## The pressure required for a set density in MgCdSeS (P3m1)

Exercise: at which pressure does the density of MgCdSeS (P3m1) reach 4.44 g/cm³, within 0.02 g/cm³? We answer this with PBEsol calculations in VASP. Consider only 0, 1.5, 3 and 6 GPa, since runs at any other setting are not possible here.

Start with 0 GPa. The result is 4.05 g/cm³. The value so far is too low. Since pressure raises the density, the next setting is 1.5 GPa. It gives 4.16 g/cm³.

A linear estimate based on the last two runs gives about 5.3 GPa. At 6 GPa, the nearest available setting, the result is 4.43 g/cm³. Result: 6 GPa, with 4.43 g/cm³, which is within tolerance of the target 4.44 g/cm³.